Tuning the mean nearest-neighbour distance of Al3GaB2N6 (P3m1): a search over pressure

To find the pressure giving Al3GaB2N6 (P3m1) a mean nearest-neighbour distance of 1.702 Å (tolerance 0.001 Å), a series of PBEsol calculations was carried out in Quantum ESPRESSO. Results can only be obtained for 0, 4, 8 and 12 GPa.

Starting at 0 GPa, the result is 1.728 Å.

At this stage the result is too high. It is known that pressure usually brings the atoms closer together, so the search moved to 8 GPa, which gave 1.711 Å.

On a linear estimate from the two latest runs, the target lies near 12.2 GPa. The nearest setting is 12 GPa, giving 1.703 Å.

This lies within the tolerance, so the search ends here.

Below is the full set of runs, listed in the order performed.

| pressure (GPa) | mean nearest-neighbour distance (Å) |
|---|---|
| 0 | 1.728 |
| 8 | 1.711 |
| 12 | 1.703 |